## On the choice of biaxial strain in its plane for a given work function of NbMoS4 (single layer)

This search seeks the biaxial strain in its plane for which NbMoS4 (single layer) has a work function of 6.202 eV, with a tolerance of 0.004 eV. Each run is an r2SCAN+rVV10 calculation performed in VASP. The geometries were taken from an earlier relaxation with r2SCAN. Within this study, a crystal can be evaluated at 0, +1, +2 and +4 % only.

A first calculation is made at +4 % and returns 6.288 eV. The first run used the extreme setting, and the value it gave is too high. Only settings on one side of the range remain, so +1 % is tried next. It gives 6.223 eV. A linear estimate from the last two runs places the target near 0.0 %. The closest setting available is 0 %, which yields 6.202 eV. This is within the tolerance around the target, and no further runs are needed. The search required three runs in total.